The aim is to find the biaxial strain in the (0001) plane that brings the band gap of LaGaO3 (R-3c) to 3.63 eV with a tolerance of 0.03 eV. Calculations are carried out at the PBE level in FLEUR. All structures had been optimised with PBEsol before the present calculations. Runs are available exclusively at -1.5, -0.75, 0, +0.75 and +1.5 %, and no intermediate settings were examined.

The search begins at 0 %, where the value is 3.76 eV. With the result too high and only one point available, the trend cannot be inferred, so we also calculate at +1.5 %, obtaining 3.48 eV. From a linear estimate through the last two points, the target should lie at roughly +0.70 %. At +0.75 %, the closest available setting, we obtain 3.62 eV. The result agrees with 3.63 eV to within the tolerance, so the search ends here, after three runs in total.